# Candidates for a given band gap from crystals that contain phosphorus

This search covers 10 crystals that contain phosphorus. The target is a band gap of 0.699 eV, within 0.070 eV. TPSS calculations in VASP 6.6.1 are run for one candidate at a time. The atomic positions and cell shapes were taken from a prior r2SCAN relaxation. Below, the candidates are listed with their known mean atomic mass.

| candidate | structure | mean atomic mass (u) |
|---|---|---|
| AlIn6As5P2 | Cm | 82.3 |
| In7Sb3P4 | R3m | 92.4 |
| SrMg2AsP | P4mm | 48.4 |
| AlPO4 | C222_1 | 20.3 |
| WMoSbP3 | Cm | 82.4 |
| WMoAsP3 | Cm | 74.6 |
| Ta2Nb3P5 | C2/m | 79.5 |
| WMoBiP3 | Cm | 96.9 |
| AlGa3InAs4P | Cm | 68.2 |
| Al2InP2N | Pm | 40.8 |

Earlier results indicate a rule for crystals that contain phosphorus. Those with a higher mean atomic mass mostly show a smaller band gap. The search relies on this rule. The calculation for AlIn6As5P2 comes first. It yields 0.306 eV. The target is higher than this result. A candidate with a lower mean atomic mass is therefore chosen. Ta2Nb3P5, at 79.5 u, gives 0.000 eV. For Ta2Nb3P5, the result went the wrong way. The mean atomic mass alone does not determine the outcome. We fall short of the target, so the next candidate is AlGa3InAs4P, with a lower mean atomic mass of 68.2 u. Its result is 0.676 eV. This is the crystal that was looked for. No further candidates need to be checked.